We wish to know the pressure at which the density of Hf3Nb3C4 (P3m1) comes to 10.96 g/cm³, give or take 0.04 g/cm³. Calculations with PBEsol, carried out in Quantum ESPRESSO 7.5, will settle the question. It should be borne in mind that the computations are limited to 0, 4, 8, 12 and 16 GPa.

At 8 GPa the calculation gives 10.76 g/cm³.

It is known that pressure raises the density. With the present result too low, that points us towards 12 GPa, and the calculation there gives 10.95 g/cm³. This is within the tolerance, so the search stops here.